At what biaxial strain in the (001) plane does the density of Na2Mg2CS (P4mm) come to 2.179 g/cm³ (within 0.006 g/cm³)? To find out, we ran SevenNet-l3i5 calculations in SevenNet 0.13.0. Runs can only be done at the following settings: -1.5, -0.75, 0, +0.75 and +1.5 %.

The first run, at 0 %, gives 2.125 g/cm³. We know that stretching a crystal usually lowers its density. With the current value too low, that points toward -0.75 %, which comes out at 2.155 g/cm³. A linear estimate based on the last two runs lands at about -1.35 %. The run at the nearest setting, -1.5 %, gives 2.183 g/cm³. This is close enough to the target of 2.179 g/cm³, which ends the search after three runs.